## ZrHfO4 (P-4m2): adjusting biaxial strain in the (100) plane to reach a prescribed volume per atom

The question addressed is which biaxial strain in the (100) plane brings the volume per atom of ZrHfO4 (P-4m2) to 11.2 Å³, within 0.1 Å³. Answers are obtained from PBE calculations carried out in Quantum ESPRESSO 7.5. Calculations are available only at the following settings: -1.2, 0, +1.2 and +2.4 %.

A first calculation is made at 0 % and returns 11.4 Å³. So far the value is too high. It is known that stretching a crystal usually gives it more volume. The search therefore moves to -1.2 %, and the result is 11.2 Å³. This is within the tolerance around the target, and no further runs are needed. The search required two runs in total.